Picking one of the films with (110) faces by its ionisation energy

Which of 11 films with (110) faces reaches an ionisation energy of 6.05 eV, within 0.07 eV? We compute candidates one by one using PBE in GPAW 26.7.0.

The table lists the mean nearest-neighbour distance of every candidate, taken from earlier calculations.

\begin{tabular}{lrrr}
\hline
candidate & crystal structure & film & mean nearest-neighbour distance (Å) \\
\hline
InAgSe2(110) & I-42d & 4.4 Å & 2.5576 \\
PbSe(110) & rock salt & 4.4 Å & 2.8508 \\
Ba2Te3(110) & I4\_1md & 9.4 Å & 3.1678 \\
SnSiO4(110) & I4\_1/amd & 7.0 Å & 1.7475 \\
InAs(110) & zinc blende & 6.5 Å & 2.6637 \\
Li2S(110) & antifluorite & 8.1 Å & 2.4141 \\
GaAgSe2(110) & I-42d & 6.4 Å & 2.4495 \\
ZnS(110) & zinc blende & 5.8 Å & 2.2986 \\
CdGeAs2(110) & I-42d & 8.6 Å & 2.4949 \\
AlCuTe2(110) & I-42d & 8.6 Å & 2.5710 \\
CaSe(110) & rock salt & 6.3 Å & 2.9294 \\
\hline
\end{tabular}

For films with (110) faces, earlier results link a larger mean nearest-neighbour distance to a lower ionisation energy in most cases. That guides which candidate comes next.

We begin the search at Ba2Te3(110), which yields 4.39 eV. That is too low, so we move to a crystal with a smaller mean nearest-neighbour distance: AlCuTe2(110), at 2.5710 Å. It gives 5.02 eV. We need a higher value and turn to Li2S(110), with a smaller mean nearest-neighbour distance of 2.4141 Å. It returns 5.37 eV. Since the value is too low, we try ZnS(110), which has a smaller mean nearest-neighbour distance (2.2986 Å). Result: 6.04 eV. That settles it. This crystal is the one sought, found after four runs.